The task is to find the biaxial strain in the (0001) plane at which ZnO (wurtzite) has a density of 6.11 g/cm³, within 0.01 g/cm³, using LDA in GPAW. Calculations are available only at the following settings: -2.25, -1.5, -0.75 and 0 %.

The first run, at 0 %, gives 6.02 g/cm³. It is known that stretching a crystal usually lowers its density. As the value is too low, the search moves to −1.5 % and obtains 6.11 g/cm³. This is within the tolerance, which ends the search after two runs.